Using the unnamed code and HSE06, a series of runs was performed on Ru2B3 (P6_3/mmc) to locate the share of B replaced by Ga at which its lattice parameter a equals 2.914 Å within 0.003 Å. Only the following settings can be computed: 0, 2.38, 4.17 and 16.67 %.

A first calculation at 16.67 % gives a value of 2.945 Å. The value from the first run, taken at an end of the range, was too high. Since the search cannot go further in that direction, it proceeds to 2.38 %, where the value is 2.906 Å. A straight line through the last two runs reaches the target at about 5.3 %. The nearest available setting, 4.17 %, gives 2.916 Å. This result is close enough to the target, within the stated tolerance, and the search ends at this point.